We search 12 sheets that contain selenium for an electron affinity of 3.651 eV, within 0.050 eV, calculating one candidate at a time with r2SCAN in VASP. Before these calculations, the crystal structures had been relaxed with PBE+D3(BJ). Earlier calculations give the band gap of each candidate:

| candidate | form | band gap (eV) |
|---|---|---|
| Bi2Sb4Te6Se3 | single layer | 1.000 |
| MgIn2Se4 | 2 layers | 1.036 |
| As2Se3 | 2 layers | 0.910 |
| SnSe2 | 3 layers | 0.928 |
| Bi2TeSe2 | 2 layers | 0.988 |
| Sb2Se3 | 2 layers | 0.940 |
| Ga2SeS | 2 layers | 2.179 |
| Hf2TiSe6 | single layer | 0.219 |
| Sb4Te5Se | 2 layers | 0.520 |
| Mo2SeS3 | 2 layers | 1.349 |
| ZrHf2Se3S3 | single layer | 0.965 |
| Ga4TeSe3 | 2 layers | 1.562 |

For sheets that contain selenium, previous calculations show a trend: as the band gap rises, the electron affinity mostly falls. A larger band gap therefore suggests a smaller electron affinity.

Starting with SnSe2, we obtain an electron affinity of 5.301 eV. Since the value exceeds the target, Ga2SeS follows, with a larger band gap of 2.179 eV. It yields 3.671 eV. With a value this close to the target of 3.651 eV, this crystal is the answer, found after two runs.